A crystal with a target density of states near the Fermi level among crystals that contain barium

To find which of 9 crystals that contain barium comes within 0.020 states/eV per atom of a density of states near the Fermi level of 0.225 states/eV per atom, I ran PBEsol in FLEUR MaX-R8.1 for one candidate at a time. The mean atomic mass of each candidate is already known and is listed below.

```
candidate         structure  mean atomic mass (u)
BaNi2As2             I4/mmm                 80.91
BaZrGa6              P4/mmm                 80.86
BaInCuH6              F-43m                 35.75
BaMoO3     cubic perovskite                 56.26
BaZrAl6              P4/mmm                 48.81
Ba3LaAs2               Immm                116.79
Ba2ZrNbO6            P4/mmm                 55.48
BaCaNb2O6            P4/mmm                 45.92
BaZrIn6              P4/mmm                114.68
```

Earlier results for crystals that contain barium show that those with a higher mean atomic mass mostly have a higher density of states near the Fermi level. I used this to choose the candidates.

The search begins with BaInCuH6, whose density of states near the Fermi level is 0.131 states/eV per atom.

That is too low, so the next candidate has a higher mean atomic mass: BaCaNb2O6, at 45.92 u. It gives 0.235 states/eV per atom.

This is the crystal I was looking for, so the search ends here.